Goal: among 12 crystals of two elements, find one whose electronic permittivity is 4.4, allowing 0.2 either way. We run PBE in VASP for one candidate at a time. Here is the band gap of each candidate, taken from earlier calculations.

| candidate | structure | band gap (eV) |
|---|---|---|
| CaS | P6_3/mmc | 2.77 |
| Y2O3 | P6/mmm | 1.86 |
| TlCl | rock salt | 2.56 |
| GeO2 | P4_32_12 | 3.25 |
| ScF3 | ReO3 type | 6.09 |
| AlN | NiAs type | 4.73 |
| Y2O3 | P-3m1 | 4.15 |
| TlI | CsCl type | 1.82 |
| RbAu | CsCl type | 0.41 |
| MgF2 | Pa-3 | 6.69 |
| SiO2 | fluorite | 1.74 |
| SiC | P-6m2 | 0.61 |

The choice is guided by a trend seen in earlier results for crystals of two elements: the ones with a larger band gap mostly have a lower electronic permittivity.

Our first calculation is for RbAu. The result is 5.3. That is too high. The next candidate, SiO2, has a larger band gap (1.74 eV) and gives 4.5. The result falls inside the tolerance, so this crystal is the one we were after.